Finding a given electron affinity among sheets that contain selenium

Among 15 sheets that contain selenium, the aim is one with an electron affinity of 4.938 eV, within 0.060 eV. Candidates are calculated one after another with r2SCAN+rVV10 in VASP 6.6.1. Structure relaxation was done earlier, with r2SCAN+D3(BJ). Below is the band gap of each candidate, taken from earlier calculations.

```json
[
  {"candidate": "HfTiSe2S2", "form": "3 layers", "band gap (eV)": 0.304},
  {"candidate": "Hf2TeSe2S", "form": "2 layers", "band gap (eV)": 0.338},
  {"candidate": "ZrHf4Se10", "form": "2 layers", "band gap (eV)": 0.820},
  {"candidate": "Sb4Te5Se", "form": "single layer", "band gap (eV)": 0.741},
  {"candidate": "Bi2Se3", "form": "single layer", "band gap (eV)": 1.211},
  {"candidate": "ZrHf3Se8", "form": "2 layers", "band gap (eV)": 0.823},
  {"candidate": "In2SeS", "form": "2 layers", "band gap (eV)": 1.662},
  {"candidate": "HfTeSe", "form": "2 layers", "band gap (eV)": 0.164},
  {"candidate": "GeSnSe4", "form": "2 layers", "band gap (eV)": 0.324},
  {"candidate": "As2Se3", "form": "single layer", "band gap (eV)": 0.853},
  {"candidate": "HfSnSe2S2", "form": "single layer", "band gap (eV)": 0.282},
  {"candidate": "Ga2In4TeSe5", "form": "single layer", "band gap (eV)": 1.501},
  {"candidate": "WSeS", "form": "single layer", "band gap (eV)": 1.826},
  {"candidate": "GaInSe2", "form": "2 layers", "band gap (eV)": 1.530},
  {"candidate": "PtSeS", "form": "2 layers", "band gap (eV)": 1.163}
]
```

Earlier results for sheets that contain selenium show that those with a larger band gap mostly have a smaller electron affinity. I used this to choose the candidates.

1. For Sb4Te5Se, the first candidate, the result is 4.295 eV.
2. Too low. I moved to a smaller band gap with HfSnSe2S2 (0.282 eV), which gives 6.196 eV.
3. That is too high, so the next candidate has a larger band gap: Hf2TeSe2S, at 0.338 eV. It gives 4.900 eV.

So this crystal is the one that was wanted, and no further candidates need to be checked.